Search over pressure for a target effective hole mass in SrSc2HfO6 (Imm2)

The question is at which pressure the effective hole mass of SrSc2HfO6 (Imm2) reaches 1.09 mₑ, within 0.01 mₑ. Calculations with PBEsol in VASP answer it. Runs are available only at 0, 4, 8 and 16 GPa.

The search starts at 0 GPa. The result is 1.15 mₑ. The starting setting was the most extreme one available. Its value exceeded the target. Settings on the far side do not exist, so the search moved the other way. With 4 GPa, the value is 1.12 mₑ. From a straight line through the last two runs, the target lies at about 8.0 GPa. At 8 GPa, the nearest setting, the result is 1.09 mₑ. The target of 1.09 mₑ is reached within the tolerance. The search ends here after three runs.

All runs are listed below in the order they were made.

| pressure (GPa) | hole mass (mₑ) |
|---|---|
| 0 | 1.15 |
| 4 | 1.12 |
| 8 | 1.09 |